**Band gap of In2Si2O7 (C2/m) as a function of share of In replaced by Sc**

At which share of In replaced by Sc does the band gap of In2Si2O7 (C2/m) reach 5.63 eV, within 0.10 eV? We answer this with HSEsol calculations in VASP. The calculations use structures previously relaxed with PBEsol. Calculations are available only at 0, 25, 50, 75 and 100 %.

The first run, at 100 %, gives 6.39 eV.
The first run, at an extreme setting, gave a value too high, so only settings on one side remain. 75 % is next and gives 5.84 eV.
Moving further in the same direction, to 50 %, yields 5.36 eV.
No setting meets the target of 5.63 eV. It lies between the results for the neighbours 50 % and 75 %, both outside tolerance. 75 % comes closest, at 5.84 eV, and a straight line between the two gives about 64 %.